Biaxial strain in the (100) plane required for a target volume per atom in GaCuTeSe (Cc)

A target volume per atom of 23.75 Å³, with a tolerance of 0.05 Å³, is set for GaCuTeSe (Cc). The required biaxial strain in the (100) plane is located by calculations with PET-OMAD-S in UPET 0.3.1. Calculations can be carried out at -1, 0, +1 and +2 % and at no other settings.

A first run is made at 0 % and gives 24.07 Å³. Because stretching a crystal usually gives it more volume, and the value so far is too high, the search was moved to −1 %. A value of 23.76 Å³ was found. The tolerance is met, and the search is concluded after two runs.